Finding a crystal with the wanted band gap among crystals that contain nitrogen

Using SCAN in GPAW, we go through 13 crystals that contain nitrogen one at a time, looking for a band gap of 1.4 eV within 0.1 eV. The geometries come from an earlier relaxation with PBEsol. Here are the candidates with their known mean atomic mass:

| candidate | structure | mean atomic mass (u) |
|---|---|---|
| GaInAsN | P3m1 | 68.4 |
| AlBN2 | R3m | 16.5 |
| Al2InB3N6 | P31m | 23.8 |
| ZrN | rock salt | 52.6 |
| LiTi2N3 | Cmcm | 24.1 |
| Ga3SbN2 | P6_3mc | 59.8 |
| Sc2AlN3 | I4/mmm | 26.5 |
| AlBPN | R3m | 20.7 |
| Ca2HN | R-3m | 23.8 |
| GaN | zinc blende | 41.9 |
| ScGaN2 | R-3m | 35.7 |
| Ga2InN3 | Cmc2_1 | 49.4 |
| AlGaB2N4 | Cm | 21.8 |

Among crystals that contain nitrogen, a higher mean atomic mass mostly goes with a smaller band gap, according to earlier results. That helps us pick the next candidate.

The first candidate is ScGaN2, and its band gap comes out as 1.9 eV.

Too high, so we move to a higher mean atomic mass and try GaN (41.9 u), which gives 2.3 eV.

GaN does not follow the rule of thumb, as its result lies further from the target. So the mean atomic mass alone does not settle it, and we continue. Since the result is above the target, we pick ZrN, with a higher mean atomic mass of 52.6 u. Result: 0.0 eV.

A straight line through the last two results puts the target at a mean atomic mass of about 46.1 u. Of those left, Ga2InN3 comes nearest (49.4 u), and it gives 1.4 eV.

This crystal meets the target, and we stop after four runs.